This section searches for the strain along [0001] under uniaxial stress that gives Ni3Sn2S2 (R-3m) an electron–phonon coupling constant of 0.477, within 0.005, using PBEsol in the unnamed plane-wave code. Runs are limited to -2.4, -1.2, 0, +1.2 and +2.4 %, and no other setting can be chosen.

At +1.2 %, the first calculation gives 0.424. The value is too low. With only one run we cannot tell the direction, so we try 0 % next and get 0.399. The linear estimate from the last two runs is about +3.7 %, so the next run is at +2.4 %, the nearest available setting. It gives 0.477. The value of 0.477 at +2.4 % lies within the tolerance, so we stop here. It took three runs to reach 0.477.